Goal: the pressure at which the Drude plasma energy of In (I4/mmm) reaches 10.934 eV, within 0.060 eV. Calculations use PBE in VASP. The available settings are 0, 2, 4 and 8 GPa. No others can be run.

First setting 0 GPa. The value comes out as 10.041 eV.
Run one was at an extreme setting. The value was below the target. Only one direction is left to search. 2 GPa was tried next. Result: 10.509 eV.
Drawing a straight line through the two latest runs points to about 3.8 GPa. So the next run is at 4 GPa, which gives 10.910 eV.
This is close enough. The search is complete after three runs.

The table below gives every run described above, in order.

```
pressure (GPa)  Drude plasma energy (eV)
0                                 10.041
2                                 10.509
4                                 10.910
```